We calculate the uniaxial stress of Si3SnO8 (C2/m) with PET-OMat-S in UPET 0.3.1 at several values of the strain along [010] under uniaxial stress until it equals −9.6 GPa within 0.9 GPa. The calculations can be run at -2, -1, +1 and +2 % and at no other setting.

Start at +2 %, which gives 8.6 GPa.

The value is too high. Since more stretching needs more tensile stress, the next setting is −1 %, which gives −4.9 GPa.

The last two runs, joined by a straight line, point to about −2.0 %. At −2 %, the closest available, the result is −10.1 GPa.

The result is close enough to −9.6 GPa, so the search is complete after three runs.